At which biaxial strain in the (10-10) plane does the strain normal to the plane of GaSb (wurtzite) reach -0.6 %, to within 0.1 %? Calculations with PET-OMat-S in UPET 0.3.1 can answer that. The search is confined to -2, -1, +1 and +2 %, as these are the only settings at which runs can be made.

A first calculation is made at -2 %. It returns 1.2 %. The result so far is too high, and physics points the way: a crystal that is stretched in a plane usually gets thinner across it. Moving accordingly to -1 % gives 0.6 %. The last two points, joined by a straight line, suggest about +1.0 %. Taking the nearest setting, +1 %, the result is -0.6 %. With that, the target of -0.6 % is met within the tolerance after three runs.